# Searching antimony-doped crystals for a chosen substitution energy

Task: pick out, from 13 antimony-doped crystals, one with a substitution energy of 0.4 eV (within 0.1 eV). The substitution energy comes from PET-OMAD-S runs in UPET, one crystal per run. We start from known values. Earlier calculations give the change in volume per atom listed here for each candidate.

```
candidate  crystal structure                      defect  change in volume (%)
Si5Ge7                    C2  Sb-doped, cell of 36 atoms                  1.50
HfTiSi2               P2_1/m  Sb-doped, cell of 32 atoms                  2.13
SrSi2              CdI2 type  Sb-doped, cell of 27 atoms                  2.59
CdSnS3                   R32  Sb-doped, cell of 40 atoms                  1.23
Ge11Sn5                 Pmm2  Sb-doped, cell of 32 atoms                  0.53
CdTe             zinc blende  Sb-doped, cell of 32 atoms                 −0.10
Si3Sn                  P-6m2  Sb-doped, cell of 32 atoms                  1.92
Nb3Sn                  Pm-3n  Sb-doped, cell of 32 atoms                 −0.14
MoP                  WC type  Sb-doped, cell of 36 atoms                  2.11
TiSi3C4                 P3m1  Sb-doped, cell of 32 atoms                  2.77
Sn3TeSe2               P-3m1  Sb-doped, cell of 24 atoms                 −1.17
Al4AsP3                  R3m  Sb-doped, cell of 32 atoms                  1.54
KBi2             cubic Laves  Sb-doped, cell of 24 atoms                 −0.71
```

For antimony-doped crystals, earlier results link change in volume per atom and substitution energy. Where the change in volume per atom is larger, the substitution energy is mostly higher too. That steers the search. First up is Sb-doped KBi2, with a result of 0.1 eV. A larger change in volume per atom should bring the value up. So we try Sb-doped Nb3Sn, at −0.14 %. The result is −0.5 eV. Against the rule of thumb, Sb-doped Nb3Sn takes us further from the target. The change in volume per atom is clearly not the only factor. We keep going. A larger change in volume per atom should bring the value up. So we try Sb-doped CdSnS3, at 1.23 %. The result is 0.6 eV. A straight line through the last two results puts the target at a change in volume per atom of about 0.98 %. Of the candidates left, Sb-doped Ge11Sn5 comes nearest, at 0.53 %, and it gave 0.4 eV. That matches 0.4 eV. The search ends after four runs.